The volume per atom of AlIn7As8 (Pmm2) should come to 27.91 Å³, within 0.04 Å³. The biaxial strain in the (001) plane that achieves this is sought with PET-OMAD-S in UPET 0.3.1. The available settings are 0, +1.5, +3 and +4.5 %, and nothing in between can be run.

Run one: 0 %, giving 27.54 Å³.

Current value: too low. It is known that stretching a crystal usually gives it more volume. Accordingly, +1.5 % comes next and gives 27.88 Å³. Here the search ends, since the result is within the tolerance.